Using Quantum ESPRESSO with PBEsol, we vary the strain along [001] under uniaxial stress for PbTiO3 (P4mm) until its phonon-limited hole mobility at 300 K across the stress comes to 95.5 cm²/(V s), within 0.7 cm²/(V s). Mobilities combine HSE06 bands (VASP) with GGA electron–phonon couplings (Quantum ESPRESSO). Runs are possible only at -1.5, -0.75, 0, +0.75 and +1.5 %, so the answer is limited to these settings.

Starting from 0 %, the calculation returns 104.0 cm²/(V s). Too high, but a single run does not tell us the direction. At +0.75 % the result is 101.1 cm²/(V s).

Drawing a straight line through the last two points gives about +2.20 %. The nearest setting we can use, +1.5 %, yields 95.6 cm²/(V s). With this, the target is met and the search is complete.